The question addressed here is which of 11 crystals that contain cadmium has a band gap of 2.94 eV, within 0.10 eV. The band gap is calculated with WC in FLEUR MaX-R8.1 for one candidate at a time. Before these calculations were carried out, the crystal structures had been relaxed with a different method, PBE. The table below lists the candidates together with their mean atomic mass, which is already known.

\begin{tabular}{lr}
\hline
candidate & mean atomic mass (u) \\
\hline
CsRbCd2F6 (Fm-3m) & 56 \\
Lu2CdS4 (spinel) & 84 \\
MnCdSe2 (R3m) & 81 \\
SrCdSi3 (I4mm) & 57 \\
HgCdSe2 (P3m1) & 118 \\
MgCdSeS (P3m1) & 62 \\
Zn3CdF8 (Pm-3m) & 38 \\
ZnCd3SeS3 (P3m1) & 72 \\
BaCd2AsP (P4mm) & 94 \\
ZnAl4CdO8 (F-43m) & 30 \\
ZrCdO3 (R32) & 50 \\
\hline
\end{tabular}

The choice of candidates is guided by earlier results for crystals that contain cadmium, in which the band gap is mostly smaller where the mean atomic mass is higher.

The search opens with ZrCdO3, for which the band gap comes to 2.28 eV.

With the value too low, the next choice is Zn3CdF8, which has a lower mean atomic mass of 38 u and gives 2.90 eV.

With this result, the crystal in question is identified as the one that was sought, after two runs in total.